## Matching a wanted refractive index with one of the crystals that contain oxygen

Suppose we need a refractive index of 2.074, within 0.010, and have 12 crystals that contain oxygen to choose from. Using r2SCAN+D3(BJ)-ATM in the unnamed code, we calculate the refractive index of one candidate after another. Earlier calculations give the band gap of each candidate:

```
candidate	band gap (eV)
MgGeO3 (Cmcm)	3.747
HfZnO3 (R-3)	4.644
GeO2 (rutile)	2.579
Y2O3 (R-3c)	5.057
Sr2NbAlO6 (Fm-3m)	3.508
BaCaScTaO6 (F-43m)	3.692
ZnGeO3 (R3c)	2.519
TiSnO4 (I4_1md)	2.207
HfSnO4 (F-43m)	4.459
Sr2HfSiO6 (Fm-3m)	4.928
CdGeO3 (R-3)	2.361
YAuO2 (R-3m)	3.002
```

We can use a trend from earlier results: in crystals that contain oxygen, a larger band gap usually comes with a lower refractive index. First comes Y2O3: 1.966. Too low. We pick a crystal with a smaller band gap, HfZnO3 (4.644 eV), and get 2.081. That is close enough to the target of 2.074, so this crystal is the answer.